The Fermi velocity of Ni (fcc) as a function of pressure

The question here is which pressure gives Ni (fcc) a Fermi velocity of 2.970 ×10⁵ m/s, within 0.007 ×10⁵ m/s, and we settled it with PBEsol calculations in SIESTA. The available runs are restricted to 0, 3, 6 and 12 GPa, and intermediate settings were not computed.

We started at 0 GPa, which gives 2.881 ×10⁵ m/s. With the first run at an extreme setting giving too low a value, there was only one way to go, and 3 GPa was run next, giving 2.922 ×10⁵ m/s. A straight line through the last two runs reaches the target at about 6.5 GPa. The nearest available setting is 6 GPa, which gives 2.971 ×10⁵ m/s. That is close enough to the target, 2.970 ×10⁵ m/s, and the search stops here after three runs.